This search looks for the biaxial strain in the (001) plane at which Si2GeO6 (C2) has a band gap of 5.45 eV, within 0.01 eV. Each run uses r2SCAN in GPAW. Runs are available only at 0, +0.8, +1.6 and +2.4 %.

Run one is at 0 % and gives 5.48 eV. The starting setting was the most extreme one available. Its value exceeded the target. Settings on the far side do not exist, so the search moved the other way. With +1.6 %, the value is 5.42 eV. A straight line through the last two results meets the target near +0.80 %. The run at +0.8 % gives 5.45 eV. No further runs are needed. The tolerance is met.

All runs are listed below in the order they were made.

```
strain (%)  band gap (eV)
0                    5.48
1.6                  5.42
0.8                  5.45
```